**Tuning the in-plane stress of GdC2 (I4/mmm) by biaxial strain in the (001) plane**

The task is to determine the biaxial strain in the (001) plane that brings the in-plane stress of GdC2 (I4/mmm) to 5.8 GPa, allowing a deviation of 0.6 GPa. Each run is a PBEsol calculation in VASP 6.6.1. Consider only -2.4, -1.2, +1.2 and +2.4 %, since runs at any other setting are not possible here.

We begin at +1.2 % and obtain 3.0 GPa.

The current result is too low. It is known that more stretching needs more tensile stress. The search therefore moves to +2.4 %, which gives 5.5 GPa. The value is accepted. In total, two runs were made.